We look for the number of layers that brings the band gap of GeO (P4/nmm) to 2.0 eV, within 0.1 eV, calculating each setting with LDA in GPAW 26.7.0. The geometries were taken from an earlier relaxation with r2SCAN+rVV10. Only the settings 1, 2, 3 and 5 layers are available, so the search is limited to these values.

We start at 3 layers and get 1.1 eV. Since the value is too low and one run cannot tell the direction, we also run at 1 layer. The result is 2.0 eV. This is within the tolerance, so the search ends here.